# Matching a prescribed mean nearest-neighbour distance within crystals that contain silicon

This section identifies which of 9 crystals that contain silicon has a mean nearest-neighbour distance of 2.402 Å, within 0.020 Å. The mean nearest-neighbour distance is calculated for one candidate at a time with vdW-DF3-opt1 in Quantum ESPRESSO 7.5. The table below lists the candidates together with their known mean atomic mass.

| candidate | structure | mean atomic mass (u) |
|---|---|---|
| SiSe2 | rutile | 62.0 |
| CoNiPd2Si4 | Pm | 55.4 |
| Mo3Si4Ge2 | C2 | 60.6 |
| Si3Ge2C | Cmc2_1 | 40.3 |
| WSi2 | Fddd | 80.0 |
| SiS2 | rutile | 30.7 |
| CdCuAgSiSe4 | I-4 | 78.5 |
| Ga4SiGeSe2 | I-4 | 67.2 |
| SiC | wurtzite | 20.0 |

Among crystals that contain silicon, a higher mean atomic mass has in earlier results mostly gone together with a larger mean nearest-neighbour distance, and the selection follows this relation.

The initial calculation, for SiS2, yields 2.247 Å. Since the result is too low, Si3Ge2C is chosen next for its higher mean atomic mass (40.3 u). Its calculation yields 2.077 Å. For Si3Ge2C, the value departs from the target rather than approaching it. The mean atomic mass thus accounts for only part of the variation, and further candidates are needed. A result below the target calls for a crystal with a higher mean atomic mass. The next candidate, Ga4SiGeSe2 (67.2 u), gives 2.433 Å. By a linear estimate, the target corresponds to a mean atomic mass of about 64.9 u. SiSe2, whose mean atomic mass of 62.0 u is nearest among the remaining candidates, yields 2.413 Å. With its result inside the tolerance, this crystal is the one sought, and no further candidates are examined.